Question: which of 11 crystals of space group R3m that contain arsenic has a volume per atom of 23.56 Å³, within 0.70 Å³? We calculate the volume per atom with PBEsol in SIESTA, one candidate at a time.

The mean atomic mass of every candidate is already known:

```
candidate,mean atomic mass (u)
Al5As2P3,38
GaAl3As4,56
Ga2AsP,61
Ga5As2P3,59
Al3Ga4As7,63
In5As2P3,82
GaInAsP,73
K4CdAsP,54
CsLaAsCl,96
GaBAs2,58
B4As3N,35
```

The choice is guided by earlier results for crystals of space group R3m that contain arsenic, in which a higher mean atomic mass mostly meant a larger volume per atom.

We start with Ga2AsP, which gives 21.75 Å³. Too low. So next a crystal with a higher mean atomic mass: Al3Ga4As7, whose mean atomic mass is 63 u. It gives 23.14 Å³. That matches the target of 23.56 Å³, so this crystal is the one, found after two runs.